The goal is a mean nearest-neighbour distance of 2.4178 Å for Zn3Cd2SeS4 (R3m), within 0.0009 Å. The setting varied is the biaxial strain in the (0001) plane. Calculations use PET-OMat-S in UPET. Calculations are restricted to the settings -3.6, -2.4, -1.2 and 0 %.

Run one uses 0 %. It yields 2.4237 Å. The value so far is too high. Since stretching a crystal usually moves its atoms apart, the next setting is taken from the side this points to. That setting is -2.4 %. It gives 2.4119 Å. Fitting a straight line to the last two runs gives an estimate of -1.2 %. The run is made at -1.2 %, the nearest available setting. The result is 2.4181 Å. This meets the tolerance. The workflow ends the search.